The share of S replaced by Se at which the band gap of HfS2 (CdI2 type) reaches 0.22 eV, within 0.03 eV, is sought. It is determined by calculations with PBE+D3(BJ) in GPAW. Only the settings 0, 25, 50, 75 and 100 % can be used for runs.

A first calculation is made at 0 %, with the result 0.83 eV. At the outermost setting used in the first run, the value came out too high, which leaves only the settings on one side. Of these, 50 % is taken next and gives 0.56 eV. The direction is correct, but a larger step is needed. At 100 %, a value of 0.24 eV is found. Agreement with the target within the tolerance is reached, and the search is closed, three runs having been made.